# Searching crystals that contain tin for a target Young's modulus

The target is a Young's modulus of 103.74 GPa with a tolerance of 5.00 GPa, among 11 crystals that contain tin. Calculations use PET-OMat-S in UPET, one candidate at a time. Known volumes per atom from earlier calculations, one per candidate:

| candidate | volume per atom (Å³) |
|---|---|
| PbSnS2 (R-3m) | 26.002 |
| CoCuSn2 (P-3m1) | 18.097 |
| Mg4ZrSi2SnN8 (P1) | 12.560 |
| Si8GeSn3 (P31m) | 24.251 |
| Zr2TiSnS8 (C2/m) | 23.206 |
| MoSn3O8 (Immm) | 12.438 |
| Al6Sn (C2/m) | 18.598 |
| Si7GeSn2C2 (Cm) | 18.763 |
| Y2AlSi2Sn (C2/m) | 21.263 |
| Si3Ge4Sn2C (Cm) | 21.663 |
| Mg3SnTe2S2 (P4/mmm) | 24.633 |

In earlier results on crystals that contain tin, the Young's modulus was mostly lower for those with a larger volume per atom. This trend guides the choice.

Si3Ge4Sn2C is calculated first and gives 95.07 GPa. The last result is below the target, so Y2AlSi2Sn follows, whose volume per atom of 21.263 Å³ is smaller. It yields 105.96 GPa. This is the crystal the search was looking for. It took two runs.